# Which share of Sn replaced by Mg gives SnSe (rock salt) the wanted lattice parameter a

The aim is to find the share of Sn replaced by Mg at which the lattice parameter a of SnSe (rock salt) comes to 6.0033 Å, within 0.0200 Å, using PBE calculations in VASP. The accessible settings are limited to 0, 25, 50, 75 and 100 %, and no intermediate values can be run.

At 100 %, the first run gives 5.5041 Å. Because the opening run used the extreme setting and fell short of the target, the remaining options all lie on one side of it. Next in line is 50 %, with a result of 5.8293 Å. Using a straight line through the last two runs, the estimate is about 23 %. The nearest setting, 25 %, yields 5.9548 Å. This moved toward the target without reaching it, so 0 % is tried next and gives 6.0620 Å. None of the available settings gives a result within the tolerance. The target of 6.0033 Å falls between the results of the neighbouring settings 0 % and 25 %. 25 % is the closer of the two, with 5.9548 Å, and a straight line between both results meets the target at about 14 %.